To find which of 9 point defects in crystals that contain aluminium reaches a substitution energy of 6.5 eV within 0.3 eV, candidates are calculated in turn with MACE-MPA-0+D3(BJ) in MACE.

Earlier calculations provide the change in volume per atom for every candidate. These values are collected in the following table.

| candidate | crystal structure | defect | change in volume (%) |
|---|---|---|---|
| AlGaCu2O4 | P-3m1 | Si-doped, cell of 32 atoms | −1.85 |
| Al2In3As4N | R3m | Zn-doped, cell of 30 atoms | 0.43 |
| ZnAl2O4 | spinel | Hg-doped, cell of 28 atoms | 5.71 |
| Al2In2Sb3As | Pmm2 | Cd-doped, cell of 32 atoms | 0.03 |
| Y3AlN4 | R-3m | C-doped, cell of 32 atoms | 0.88 |
| Al2SeS | R3m | Br-doped, cell of 32 atoms | 0.77 |
| YScAl2N4 | R-3m | S-doped, cell of 32 atoms | 3.42 |
| Sc5AlN6 | P2/m | C-doped, cell of 24 atoms | 1.30 |
| Al4AsP3 | Amm2 | Hg-doped, cell of 32 atoms | 1.72 |

Previous work on point defects in crystals that contain aluminium indicates that a larger change in volume per atom usually accompanies a higher substitution energy. This relation helps decide which candidate to try next.

For Si-doped AlGaCu2O4, the first candidate, the result is −1.6 eV.

The result lies below the target, so the next choice is S-doped YScAl2N4, with a larger change in volume per atom of 3.42 %. This gives 1.6 eV.

To raise the value toward the target, we move to a larger change in volume per atom with Hg-doped ZnAl2O4, whose change in volume per atom is 5.71 %. Its result is 9.3 eV.

What the results and the search rule suggest is a crystal with a change in volume per atom from 3.42 % to 5.71 %. No candidate that has not yet been tried lies in that interval. The search is therefore closed after three runs without a match, and the closest value reached was that of Hg-doped ZnAl2O4, at 9.3 eV.